Among 9 crystals that contain nitrogen, we seek one with a band gap of 3.32 eV within 0.10 eV. The band gap is calculated for one candidate at a time with PBE0@PBE in GPAW. Structural relaxation preceded the present calculations and was carried out with PBE. For every candidate, the mean atomic mass is available beforehand and is summarized in the table.

```
candidate     structure  mean atomic mass (u)
Si3Ge3N8             Pm                    30
Al2Ga2As2PN          Cm                    49
Ge3Sn3N8             R3                    49
ZrSi5N8              Pm                    25
SiGeSn2N4          Pma2                    49
Zr2HfSi2GeN8         Pm                    43
Zr3Ge3N8             C2                    43
YGaN2                Cm                    47
Zr3Si3N8             Pm                    34
```

For crystals that contain nitrogen, prior data suggest that the mean atomic mass and the band gap move in opposite directions: a higher mean atomic mass mostly coincides with a smaller band gap. This relation is used to guide the search.

The first candidate is Al2Ga2As2PN, with a calculated band gap of 1.81 eV.

The value lies below the target. The next candidate, Zr2HfSi2GeN8, has a lower mean atomic mass of 43 u and gives 4.09 eV.

The result being too high, the search proceeds to YGaN2, whose mean atomic mass of 47 u is higher. It returns 3.28 eV.

This crystal is therefore the one sought, and the search ends after three runs.